We searched 8 crystals that contain molybdenum for an effective hole mass of 0.69 mₑ (tolerance 0.01 mₑ), calculating one candidate after another with vdW-DF-C09 in SIESTA 5.4.2. All structures were relaxed with PBE+D3(BJ) before these calculations.

Earlier calculations give the band gap of each candidate:

```
candidate  structure  band gap (eV)
WMo3S8          Imm2          0.758
WMo3SeS7        P3m1          0.582
Mo2TeSe3        P3m1          0.593
WMo3S8            Cm          0.779
WMoS4            R3m          0.787
WMoSe3S         P3m1          0.477
Mo4Se7S         P3m1          0.597
WMo3S8          Pmm2          0.738
```

Going by earlier results for crystals that contain molybdenum, candidates with a larger band gap should mostly have a smaller effective hole mass, so the choice is made on that basis.

1. The search starts with WMoS4, giving 0.63 mₑ.
2. The result is below the target, so we moved to WMo3S8 (Imm2), whose band gap is smaller at 0.758 eV. It gives 0.69 mₑ.

This is the crystal sought, so the search ends here.